### Finding the biaxial strain in the (001) plane that gives YScO3 (P2/m) a desired band gap

At which biaxial strain in the (001) plane does the band gap of YScO3 (P2/m) come to 3.46 eV, within 0.01 eV? We settle this by calculations with PBE in VASP. Calculations are available only at the following settings: -1, -0.5, 0, +0.5 and +1 %.

At 0 %, the first run gives 3.51 eV. The value is above the target, but a single run does not show the direction, so we try +0.5 % next and obtain 3.49 eV. From a linear estimate based on the last two runs, the target should be reached near +1.25 %. The closest setting we can use is +1 %, and it yields 3.46 eV. This is within the tolerance, so the search ends here after three runs.

For reference, all of the runs discussed so far are collected in the following table in the order in which they were made.

| strain (%) | band gap (eV) |
|---|---|
| 0 | 3.51 |
| 0.5 | 3.49 |
| 1 | 3.46 |